Looking through films that contain zinc for a given ionisation energy

Of 11 films that contain zinc, I want the one whose ionisation energy is 3.93 eV, within 0.08 eV. Calculations with PBE+D3(BJ) in VASP 6.6.1 are done for one candidate at a time. The structures used here come from earlier relaxations with PBE. The following table shows the band gap of the candidates, as obtained in earlier calculations.

\begin{tabular}{lrrr}
\hline
candidate & crystal structure & film & band gap (eV) \\
\hline
Zn3TeSeS(010) & Cm & 6.1 Å & 1.993 \\
ZnIn2Se4(101) & I-42m & 10.5 Å & 1.026 \\
ZnGeP2(110) & I-42d & 7.8 Å & 0.715 \\
MgZnO2(11-20) & R-3m & 9.1 Å & 1.067 \\
CaZn2Sb2(10-11) & – & 14 Å, Zn at the surface & 0.323 \\
ZnO(10-10) & wurtzite & 5.7 Å & 1.304 \\
ZnHgTeSe(11-20) & R3m & 8.8 Å & 1.046 \\
SrZnPF(100) & – & 8 Å, Zn at the surface & 1.303 \\
Ca2Zn3SnSb4(10-11) & – & 14 Å, Sn at the surface & 0.355 \\
ZnHgSeS(11-20) & P3m1 & 6.2 Å & 1.600 \\
ZnAlInO4(11-20) & R3m & 8.2 Å & 1.635 \\
\hline
\end{tabular}

The choice is guided by earlier results for films that contain zinc. In these, crystals with a larger band gap mostly also have a higher ionisation energy. I start with Zn3TeSeS(010), which gives 5.62 eV. Since the value is too high, a smaller band gap is needed. ZnIn2Se4(101) has 1.026 eV and gives 5.74 eV. ZnIn2Se4(101) does not follow the rule of thumb: its result moved away from the target. So band gap is not the whole story. The search goes on. Since the value is too high, a smaller band gap is needed. CaZn2Sb2(10-11) has 0.323 eV and gives 3.94 eV. With this, the crystal that meets the target of 3.93 eV is found, and the search ends.